# The Fermi velocity of crystals of space group I4mm that contain tin and a search for a chosen value

Suppose we want a crystal with a Fermi velocity of 3.8 ×10⁵ m/s, give or take 0.3 ×10⁵ m/s, among 11 crystals of space group I4mm that contain tin. We calculate the Fermi velocity of the candidates one by one with PBEsol, using VASP. Before starting, it helps to look at the volume per atom of the candidates, which earlier calculations have already provided.

| candidate | volume per atom (Å³) |
|---|---|
| GaCuSn | 17.92 |
| AlCuSn | 17.64 |
| GaCoSn | 16.80 |
| GaAgSn | 19.96 |
| GaAuSn | 20.08 |
| InCuSn | 20.17 |
| SnP | 21.63 |
| GaNiSn | 17.03 |
| CuSnO2 | 15.36 |
| CuAgSn | 17.27 |
| NiCuSn | 14.21 |

Earlier results for crystals of space group I4mm that contain tin show that those with a larger volume per atom mostly have a higher Fermi velocity. We used this to guide our choice of candidates.

The first candidate is InCuSn, and its Fermi velocity comes out as 10.7 ×10⁵ m/s. We need to bring the value down, so the next crystal should have a smaller volume per atom. We pick CuSnO2 (15.36 Å³) and get 3.1 ×10⁵ m/s. This is too low, so we next take a crystal with a larger volume per atom: GaCoSn, whose volume per atom is 16.80 Å³. It gives 3.9 ×10⁵ m/s. With this result the crystal meets the requirement, and the search stops.